Calculations with r2SCAN+rVV10, performed in VASP, were used to establish at which strain along [0001] under uniaxial stress the effective electron mass of FeSbO3 (R3m) came to 2.64 mₑ within a tolerance of 0.01 mₑ. The atomic positions and cell shapes were taken from an earlier relaxation with r2SCAN. Runs were possible only at the following settings: -1.5, -0.75, 0, +0.75 and +1.5 %.

Starting at 0 %, the calculation gave a value of 2.71 mₑ.
The value was above the target. To establish the direction of change, a second run was made at -1.5 %, and it gave 2.56 mₑ.
A straight line through the last two results reached the target at about -0.70 %. The nearest available setting was -0.75 %, which gave 2.63 mₑ.
This value satisfied the tolerance set for the target, and the search finished after three runs in total.